Searching among crystals that contain silicon for a given minimum direct gap

Calculations with SCAN, carried out in VASP 6.6.1 for one candidate after another, are used to find which of 15 crystals that contain silicon has a minimum direct gap of 6.45 eV within 0.20 eV. Before these calculations, all structures were relaxed with PBEsol. As a guide, the known mean atomic mass of each candidate is collected in the table that follows.

```
candidate          mean atomic mass (u)
Si2SnCO8 (P-4m2)                     26
SiO2 (I-4m2)                         20
Si4Ge (R3m)                          37
Si3GeO8 (C2)                         24
Hf5SiN8 (F-43m)                      74
Ge2SiN4 (spinel)                     33
SiO2 (C222_1)                        20
ZnCdSi2O6 (R3)                       33
Si5GeN8 (Pm)                         23
Si7Sn (P-4m2)                        39
ZrSiC2 (R3m)                         36
SrSiN2 (P2_1/c)                      36
Si3C (R3)                            24
Si2Ge3SnN8 (Imm2)                    36
SiGe (Cm)                            50
```

Within crystals that contain silicon, earlier results show the minimum direct gap mostly falling as the mean atomic mass rises, so that a higher mean atomic mass points to a smaller minimum direct gap. This guides the selection.

We begin with Si5GeN8, which gives 4.77 eV. This is too low, so a crystal with a lower mean atomic mass comes next: SiO2 (I-4m2), with 20 u. It gives 6.45 eV. Since this falls within the tolerance, the search is complete and this crystal is the answer.